The question is which of 10 crystals of space group I4/mmm that contain germanium has a density of states near the Fermi level of 0.304 states/eV per atom, within 0.020 states/eV per atom. The density of states near the Fermi level is calculated one candidate at a time with LDA in Quantum ESPRESSO 7.5. The geometries used here come from an earlier relaxation with PBEsol. For every candidate, the mean atomic mass is known in advance. It is listed below.

```
candidate  mean atomic mass (u)
ZrAgGe                     90.6
SrPd2Ge2                   89.1
W3Si4Ge2                   89.9
SrNi2Ge2                   70.1
CaGe2                      61.8
WGe2                      109.7
LaNi2Ge2                   80.3
BaCo2Ge2                   80.1
LaMn2Ge2                   78.8
HfAgGe                    119.7
```

Among crystals of space group I4/mmm that contain germanium, a higher mean atomic mass mostly goes with a lower density of states near the Fermi level. The search uses this rule to choose the next candidate.

The search begins with SrPd2Ge2, which gives a density of states near the Fermi level of 0.556 states/eV per atom. The result exceeds the target. So we choose WGe2, whose mean atomic mass is higher at 109.7 u. Its result is 0.293 states/eV per atom. This crystal meets the requirement. The search ends after two runs.